Using VASP 6.6.1 with PBEsol, we search for the pressure at which the volume per atom of TiPbSO2 (P4/mmm) equals 14.272 Å³ within 0.040 Å³. The set of available settings is limited to 0, 2.5, 5 and 7.5 GPa.

The first run, at 0 GPa, gives 15.096 Å³. At this stage the value is too high. We know that pressure lowers the volume per atom, so we move to 5 GPa and obtain 14.530 Å³.

A linear estimate from the last two runs puts the target at about 7.3 GPa. The nearest setting we can use is 7.5 GPa, giving 14.293 Å³. As this falls within the tolerance, we stop the search, having made three runs in total.